Among 13 crystals that contain titanium, which has a density of states near the Fermi level of 0.663 states/eV per atom, within 0.030 states/eV per atom? We calculate the density of states near the Fermi level for one candidate after another with PBEsol in SIESTA 5.4.2. For each candidate, the mean nearest-neighbour distance from earlier calculations is:

```
candidate,structure,mean nearest-neighbour distance (Å)
Ti3VSi2Ge2,Pmmm,2.573
Ti2VC3,Immm,2.109
TiMo,Cmmm,2.651
Ti3FeS6,R-3,2.313
Ti4AsC,I-4m2,2.171
HfTi2C3,I4/mmm,2.141
TiWN2,P-3m1,2.141
TiSiSnC,Pmn2_1,2.188
Ti3MoSi3Ge,Pmm2,2.558
Zr2TiNbN2,Amm2,2.139
TiZnH6,R-3m,1.660
MgTi,R-3m,2.895
ZrTi2,P6/mmm,2.790
```

Earlier results for crystals that contain titanium show that those with a larger mean nearest-neighbour distance mostly have a higher density of states near the Fermi level. This guides the choice of the next candidate.

The first candidate is Zr2TiNbN2. Its density of states near the Fermi level comes out as 0.460 states/eV per atom.

The result is below target, so a larger mean nearest-neighbour distance is called for. Ti3FeS6 has 2.313 Å and comes out at 0.511 states/eV per atom.

A linear estimate based on the last two runs points to a mean nearest-neighbour distance of about 2.832 Å. ZrTi2, at 2.790 Å, is the nearest remaining choice and gives 1.081 states/eV per atom.

Drawing a straight line through the last two points gives a target mean nearest-neighbour distance of about 2.440 Å. The candidate closest to this is Ti3MoSi3Ge, with 2.558 Å. It yields 0.580 states/eV per atom.

Linear estimate from the last two points: a mean nearest-neighbour distance of about 2.596 Å. The closest remaining candidate is Ti3VSi2Ge2, at 2.573 Å, which gives 0.667 states/eV per atom.

This is the required crystal. The search took five runs.